### Finding the biaxial strain in the (100) plane that gives W5Si2Ge (Ima2) a chosen density

At which biaxial strain in the (100) plane does the density of W5Si2Ge (Ima2) come to 15.24 g/cm³, within 0.03 g/cm³? Calculations with PET-MAD-S 1.6 in UPET 0.3.1 answer this. Runs are available only at the following settings: -1.2, 0, +1.2 and +2.4 %.

Starting at +1.2 %, the calculation gives 14.80 g/cm³. At this point the value is too low. We know that stretching a crystal usually lowers its density. Following that, the next choice is 0 %, and the result is 15.03 g/cm³.

A straight line through the last two runs reaches the target at about -1.1 %. The nearest available setting is -1.2 %, which gives 15.26 g/cm³. That is within the tolerance, so the search ends here.